Determination of the uniaxial strain along z that sets the volume per atom of AlRu (CsCl type)

Target: a volume per atom of 13.60 Å³ for AlRu (CsCl type), within 0.03 Å³. Parameter: uniaxial strain along z. Method: PBEsol in the unnamed plane-wave code. Only the settings -2.5, -1.5, -0.5, 0, +0.5, +1, +1.5, +2, +2.5 and +3 % can be run.

The search starts at 0 %, with a result of 13.19 Å³. The current result is too low. Since stretching a crystal usually gives it more volume, the next run uses +2.5 %, on the side this indicates. It gives 13.52 Å³. The linear estimate is +3.11 %. The next run is therefore at +3 %, and it gives 13.59 Å³. This meets the target of 13.60 Å³ within the tolerance, and the search stops here.

The table below gives the complete sequence of runs.

| strain (%) | volume per atom (Å³) |
|---|---|
| 0 | 13.19 |
| 2.5 | 13.52 |
| 3 | 13.59 |